At what strain along [010] under uniaxial stress does Al2Ga4As3P3 (Cm) have a band gap of 1.64 eV, within 0.02 eV? Calculations with mBJ in VASP 6.6.1 answer this. Relaxed structures served as input, obtained beforehand with PBE. Calculations are available only at the following settings: 0, +1, +2 and +3 %.

At 0 %, the starting point, the result is 1.84 eV. Too high a value at the very first setting, which lies at one end of the range, leaves settings on one side only. Of these, +1 % is tried next and gives 1.78 eV. The last two runs, joined by a straight line, point to roughly +3.3 %. +3 % is the closest setting available and yields 1.60 eV. The target now lies between the results at +1 % and +3 %, so the next run is at +2 %, between them. It gives 1.69 eV. Settings +2 % and +3 % sit next to each other, and their results enclose 1.64 eV without either falling within the tolerance. Closest is +3 %, giving 1.60 eV. A linear estimate puts the target at about +2.6 %.